### Screening elemental crystals for a target bulk modulus

Which of 10 elemental crystals has a bulk modulus of 82.75 GPa, within 9.00 GPa? The bulk modulus is calculated with PET-OMat-S in UPET 0.3.1, one candidate at a time.

We begin from earlier calculations, which give the following volume per atom for the candidates.

| candidate | volume per atom (Å³) |
|---|---|
| Mg (C2/m) | 22.7 |
| Rh (Fd-3m) | 15.0 |
| Li (hcp) | 20.1 |
| Hf (P6/mmm) | 22.3 |
| Si (Ia-3) | 18.4 |
| Rh (fcc) | 14.0 |
| W (bcc) | 16.2 |
| Zr (fcc) | 23.2 |
| Y (hcp) | 32.9 |
| Zr (P6/mmm) | 23.2 |

In elemental crystals, as earlier results show, the bulk modulus is mostly lower where the volume per atom is larger. This points to which candidate to take.

1. First, Mg is calculated. The result is 29.93 GPa.
2. The value falls short of the target, which points to a crystal with a smaller volume per atom. Li has 20.1 Å³, and its calculation gives 12.60 GPa.
3. The rule of thumb fails for Li, whose result moved away from the target. So the volume per atom is not the whole story. We continue the search. To bring the value up, we pick a crystal whose volume per atom is smaller: W, at 16.2 Å³. The result is 293.00 GPa.
4. The linear estimate from the last two results is a volume per atom of about 19.1 Å³. Of the crystals left, Si, at 18.4 Å³, is nearest, and it gives 82.45 GPa.

Since this result lies within the tolerance, this crystal is the one sought.